Using r2SCAN+rVV10 in the unnamed code, we search for the share of In replaced by Ga at which the mean nearest-neighbour distance of AlIn3O6 (R3) lies within 0.005 Å of 1.951 Å. Only the settings 0, 33.3, 66.7 and 100 % are open to calculation, so the search proceeds over this list alone.

A first calculation at 100 % yields 1.897 Å.

With the first setting taken from one end of the range, the value it gives is too low, and so the search can only continue in one direction. Moving on to 33.3 %, we obtain 1.948 Å. Since this is close enough to the target of 1.951 Å, no further runs are needed.